**Dependence of the volume per atom of W2Mo5 (C2/m) on pressure**

For W2Mo5 (C2/m), we seek the pressure at which the volume per atom comes to 15.557 Å³ within 0.020 Å³, using MACE-MPA-0 calculations in MACE. Calculations are available only at 0, 2.5, 5 and 7.5 GPa, so the answer must be chosen from these settings.

The search begins at 0 GPa with a value of 15.780 Å³.

Because pressure lowers the volume per atom, a value that is too high calls for a move to 5 GPa. That setting gives 15.551 Å³. The result is within the tolerance, which ends the search after two runs.